## Finding a crystal with a specified minimum direct gap among crystals that contain aluminium

The question is which of 10 crystals that contain aluminium has a minimum direct gap of 1.00 eV, within 0.10 eV. The minimum direct gap is calculated for one candidate at a time with PBE+rVV10L in VASP. Structural relaxation was done separately with PBE, and the relaxed structures were used as input.

For each candidate, the mean atomic mass is already available:

| candidate | structure | mean atomic mass (u) |
|---|---|---|
| AlGaCu2Te4 | I-4 | 91.77 |
| AlP | wurtzite | 28.98 |
| AlInO3 | R32 | 37.96 |
| AlGaInAs3 | Imm2 | 72.72 |
| ScAlO3 | R32 | 23.99 |
| AlBSbAs | R3m | 58.62 |
| YAlO3 | cubic perovskite | 32.78 |
| Ti2AlCuO6 | R3 | 28.23 |
| AlN | wurtzite | 20.49 |
| ZnAl2S4 | spinel | 35.37 |

Among crystals that contain aluminium, minimum direct gap mostly falls as mean atomic mass rises according to earlier results. This trend was used to pick the next candidate.

The search begins with ZnAl2S4. Its minimum direct gap comes out as 2.46 eV. Too high a value is obtained, so the search moves to a higher mean atomic mass. AlGaInAs3, at 72.72 u, gives 0.25 eV. A linear estimate from the last two results places the target near a mean atomic mass of 60.04 u. The closest remaining candidate is AlBSbAs, at 58.62 u, which gives 1.05 eV. The result lies within tolerance, so this is the crystal being searched for.